### Finding the biaxial strain in the (001) plane at which SrCl2 (fluorite) reached a chosen isotopically pure lattice thermal conductivity at 300 K

For SrCl2 (fluorite), the biaxial strain in the (001) plane was varied to bring the isotopically pure lattice thermal conductivity at 300 K to 2.55 W/(m K), within 0.06 W/(m K). Each run was a PBEsol calculation in GPAW. We were able to run the calculations at 0, +1, +2 and +3 % and at no other settings.

At 0 %, the first calculation gave 2.93 W/(m K). Since the first run had been at the end of the available settings and its value was too high, the remaining candidates all lay on one side. Running +1 % next gave 2.52 W/(m K). Since this lay within the tolerance, no further runs were needed, and two runs had been made in total. From an interpolation between the runs, exactly 2.55 W/(m K) would be reached at about +0.93 %.